To identify the biaxial strain in the (001) plane giving a density of 5.098 g/cm³ (tolerance 0.010 g/cm³) for SrTiO3 (cubic perovskite), we performed r2SCAN calculations in GPAW 26.7.0 at several settings. Runs are available at -0.75, 0, +0.75 and +1.5 % and at no other settings.

At 0 %, the calculated value is 5.076 g/cm³.

The value obtained so far is too low. Since stretching a crystal usually lowers its density, the next run was made at −0.75 %, which gives 5.129 g/cm³.

Although the target of 5.098 g/cm³ is bracketed by the results for the adjacent settings −0.75 % and 0 %, both lie outside the tolerance. Of the two, 0 % gives the closer value, 5.076 g/cm³. Linear interpolation suggests that the target would be reached at roughly −0.31 %.